At which biaxial strain in its plane does the band gap of MoS2 (single layer) come to 2.05 eV, to within 0.04 eV? This question is addressed through HSE06@PBE calculations carried out in GPAW. The structures used here were relaxed beforehand with PBE. Runs are possible at 0, +1.2, +2.4 and +3.6 % and at no other settings.

The initial run was made at 0 % and produced 2.17 eV.

The first run used the setting at one end of the range, and its value came out too high. That leaves only the settings on one side, so +1.2 % is tried next. It gives 1.95 eV. The search ends without a setting that satisfies the tolerance. The target of 2.05 eV falls between the results for the adjacent settings 0 % and +1.2 %, and both remain outside the tolerance. Of these, +1.2 % comes closest, giving 1.95 eV. A straight line between the two results would reach the target at about +0.7 %.